The problem is to find which of 10 crystals that contain calcium has an effective hole mass of 1.50 mₑ, within 0.05 mₑ. The effective hole mass is calculated with PBEsol in SIESTA, for one candidate at a time. Earlier calculations provide the minimum direct gap for every candidate. These values are collected below.

```
candidate           minimum direct gap (eV)
CaZr2PbO6 (Amm2)                       3.15
CaSiAs2 (I-42d)                        1.28
CaMg2Bi2 (P-3m1)                       0.49
CaZnCd2O4 (Amm2)                       0.65
Ca2ClF3 (R3m)                          5.98
CaLa2SiO6 (R-3)                        4.30
CaZnCdO3 (P3m1)                        0.64
Ca3Te2Se (P-6m2)                       2.55
Ca2TiSnO6 (P4/mmm)                     3.12
Ca2PCl (R-3m)                          1.74
```

The choice is guided by a tendency seen in earlier results for crystals that contain calcium: a larger minimum direct gap mostly goes with a larger effective hole mass. We begin with CaZnCdO3, for which the calculation gives 0.65 mₑ. Since the value is too low, the next candidate should have a larger minimum direct gap. We choose CaZr2PbO6 (3.15 eV), which gives 0.60 mₑ. For CaZr2PbO6, the value moved away from the target rather than toward it. The minimum direct gap is therefore not the only factor, and the search goes on. As the result is too low, we proceed to Ca2ClF3, whose minimum direct gap of 5.98 eV is larger. The calculation gives 1.85 mₑ. The value lies above the target, which points to a crystal with a smaller minimum direct gap. For CaLa2SiO6, with 4.30 eV, the result is 1.50 mₑ. This meets the requirement, and the search is complete after four runs.